### Search among crystals of space group P3m1 for a given maximum zone-centre phonon frequency without LO shift

The question is which of 9 crystals of space group P3m1 has a maximum zone-centre phonon frequency without LO shift of 375.65 cm⁻¹, within 20.00 cm⁻¹. The maximum zone-centre phonon frequency without LO shift is calculated with PBEsol in the unnamed code, one candidate after the other.

The following table gives the known bulk modulus of the candidates. All values are from earlier calculations.

```
candidate   bulk modulus (GPa)
Al2PN                   116.82
TaMo2CN2                366.47
GaCuAg                  113.70
AgAuPdSn2               103.05
AlGaIn4N6               150.00
MgCd3Se2S2               54.93
AlGaSbP                  66.20
InCuAuSb                 94.59
AlGaIn4P6                71.53
```

Among crystals of space group P3m1, a higher bulk modulus mostly goes with a higher maximum zone-centre phonon frequency without LO shift. Earlier results show this, and the search uses it. The first candidate is AlGaIn4N6. Its maximum zone-centre phonon frequency without LO shift comes out as 744.72 cm⁻¹. Too high. We pick a candidate with a lower bulk modulus, MgCd3Se2S2 (54.93 GPa). The result is 346.18 cm⁻¹. A straight line through the last two results points to a bulk modulus of about 61.96 GPa. So AlGaSbP, with 66.20 GPa, is next. This gives 379.35 cm⁻¹. This crystal is the match. The search took three runs.